Which of the crystals that contain bismuth has the wanted net spin moment per atom

Target: a net spin moment per atom of 0.5 μB, within 0.1 μB. Candidates: 8 crystals that contain bismuth. Each is calculated in turn with LDA in GPAW. All geometries come from an earlier relaxation with PBEsol.

The table lists the density of states near the Fermi level of each candidate, taken from earlier calculations.

```
candidate,structure,DOS within 0.2 eV of the Fermi level (states/eV per atom)
Ti3Mn3InBi,Amm2,0.9
Fe2RuBiO6,R3,0.6
TiFe2BiO6,R3,0.8
FeBiCl,Pmn2_1,1.0
TiCoBi2O6,Fm-3m,0.4
CaMn2Bi2,P-3m1,1.4
CrMoBiSb3,Pm,0.9
Zr2FeBiTe2,P-4m2,0.9
```

For crystals that contain bismuth, earlier results link a higher density of states near the Fermi level to a larger net spin moment per atom in most cases, which helps pick the next candidate.

1. First: FeBiCl. Result: 0.9 μB.
2. The result exceeds the target, so a crystal with a lower density of states near the Fermi level follows. TiFe2BiO6, with 0.8 states/eV per atom, gives 0.0 μB.
3. The result falls short of the target, so a crystal with a higher density of states near the Fermi level follows. CrMoBiSb3, with 0.9 states/eV per atom, gives 0.5 μB.

A match. Search finished after three runs.